**The maximum zone-centre phonon frequency without LO shift of CoGe (P2_13) as a function of pressure: locating the target**

The question for CoGe (P2_13) is at which pressure its maximum zone-centre phonon frequency without LO shift reaches 312.7 cm⁻¹, within 0.9 cm⁻¹. We are answering it with LDA calculations in VASP 6.6.1. For now, the set of settings we can run is limited to 0, 2, 4, 6 and 8 GPa.

At 0 GPa, the starting point, the result is 304.2 cm⁻¹. A value that is too low from the very end of the range narrows things down to one side. Our next run therefore used 2 GPa, and it returned 308.8 cm⁻¹. The linear estimate from the two most recent runs is about 3.7 GPa, so we went to the nearest available setting, 4 GPa. That gives 313.2 cm⁻¹. We are now within the tolerance of the target, so no further runs are needed. In total the search took three runs.